Searching films that contain titanium for a target density of states near the Fermi level

Here the question is which of 16 films that contain titanium gives a density of states near the Fermi level of 0.62 states/eV per atom. A deviation of 0.02 states/eV per atom is allowed. The density of states near the Fermi level is calculated candidate by candidate, using PBEsol in the unnamed code.

The table below shows the mean nearest-neighbour distance for each candidate. These values come from earlier calculations.

| candidate | crystal structure | film | mean nearest-neighbour distance (Å) |
|---|---|---|---|
| Ti2AlO5(001) | Cmcm | 19.3 Å | 1.87 |
| Zr2TiB6(10-11) | – | 13 Å, Ti at the surface | 2.01 |
| Ti3Au2Pt(110) | – | 7 Å, Pt at the surface | 2.61 |
| Ti2O3(0001) | R-3c | 4.6 Å | 1.86 |
| TiSi(010) | Pnma | 9.1 Å | 2.44 |
| Ti3MoSi2C6(100) | C2 | 14.5 Å | 1.91 |
| ZrTiCoSi2(100) | I-4m2 | 7.5 Å | 2.44 |
| HfTiMo2Si4(100) | C2/m | 12.5 Å | 2.47 |
| LiTiO2(11-20) | R-3m | 7.2 Å | 1.95 |
| ZrTi3CrN5(110) | I4mm | 6.4 Å | 2.04 |
| TiCrSb2(10-10) | P-3m1 | 10.5 Å | 2.70 |
| TiAlBi2O6(11-20) | R-3 | 8.3 Å | 1.95 |
| TiNbO4(100) | Cmmm | 9.9 Å | 1.92 |
| TiNbGe4(110) | F222 | 4.3 Å | 2.59 |
| TiNbC2(110) | P4/mmm | 11.0 Å | 2.12 |
| TiGa3(111) | Cu3Au type | 4.5 Å | 2.67 |

The choice is guided by earlier results. In films that contain titanium, the mean nearest-neighbour distance and the density of states near the Fermi level mostly rise together. A larger mean nearest-neighbour distance points to a higher density of states near the Fermi level.

The search begins with TiAlBi2O6(11-20). The density of states near the Fermi level is 0.16 states/eV per atom.

This lies below the target. A larger mean nearest-neighbour distance should help. HfTiMo2Si4(100) is taken next, with a mean nearest-neighbour distance of 2.47 Å. The result is 0.43 states/eV per atom.

The result is below the target. A crystal with a larger mean nearest-neighbour distance is needed. TiCrSb2(10-10) has a mean nearest-neighbour distance of 2.70 Å, and it gives 0.63 states/eV per atom.

The search ends here. This crystal is the one sought.